Which of 10 point defects in crystals that contain nitrogen has a substitution energy of -1.38 eV, within 0.20 eV? We calculate the substitution energy one candidate at a time with PET-MAD-S 1.6 in UPET.

We start from the change in volume per atom of the candidates, which earlier calculations provide and the following table shows.

\begin{tabular}{lrrr}
\hline
candidate & crystal structure & defect & change in volume (\%) \\
\hline
GaInN2 & Cm & Ge-doped, cell of 36 atoms & -0.160 \\
Nb2WCN2 & P3m1 & Se-doped, cell of 24 atoms & 4.788 \\
YSc2InN4 & I-4m2 & Hf-doped, cell of 32 atoms & 0.275 \\
TaMo3N4 & P-6m2 & Ti-doped, cell of 32 atoms & -0.627 \\
Mg2MoN2Cl & P-6m2 & Bi-doped, cell of 24 atoms & 6.784 \\
Ga4SbAs2N & Pmm2 & Cd-doped, cell of 32 atoms & 1.142 \\
In4SbP2N & P-4m2 & Ge-doped, cell of 32 atoms & 0.730 \\
Hf2TaNbN4 & P3m1 & Sb-doped, cell of 32 atoms & 2.352 \\
TaW2N3 & P-6m2 & S-doped, cell of 24 atoms & 4.515 \\
WN & WC type & Cl-doped, cell of 36 atoms & 3.629 \\
\hline
\end{tabular}

Earlier results for point defects in crystals that contain nitrogen show that those with a larger change in volume per atom mostly have a higher substitution energy. We use this to guide the choice.

1. The search begins with Cd-doped Ga4SbAs2N and obtains -0.18 eV.
2. That is too high, so we take a crystal with a smaller change in volume per atom: Ge-doped GaInN2, with -0.160 %. It gives 0.54 eV.
3. This result for Ge-doped GaInN2 departs from the target despite its change in volume per atom, so the rule of thumb has limits. The search goes on. Since the value is too high, we choose Ti-doped TaMo3N4, with a smaller change in volume per atom of -0.627 %, and obtain -1.47 eV.

With this the target -1.38 eV is reached, and this crystal is our answer. The search uses three runs.